A search was made among 9 crystals that contain sulfur for a minimum direct gap of 2.7 eV, within 0.1 eV, with each candidate calculated in turn using HSE06 in VASP 6.6.1. Before these calculations, the structures were relaxed with LDA.

The candidates are listed below together with their mean atomic mass, which was known in advance.

```
candidate           mean atomic mass (u)
MgCdS2 (P3m1)                       50.2
ZrTiPb2S2O4 (I4mm)                  68.2
Cd2TeS (P3m1)                       96.1
Y2SO2 (P-3m1)                       48.4
ZrTiCd2S2O4 (I4mm)                  49.2
Zn5HgS6 (P3m1)                      60.0
ZnS (wurtzite)                      48.7
Cd2Sn2Se3S (R3m)                    91.4
Zn4SeS3 (P3m1)                      54.6
```

Earlier work on crystals that contain sulfur had shown a general tendency for a higher mean atomic mass to accompany a smaller minimum direct gap, and the search followed this tendency.

The search began with ZnS, which gave a minimum direct gap of 3.7 eV. As the value exceeded the target, the next candidate was ZrTiPb2S2O4, whose mean atomic mass was higher at 68.2 u. The result was 2.7 eV. This crystal matched the target of 2.7 eV, and the search ended after two runs.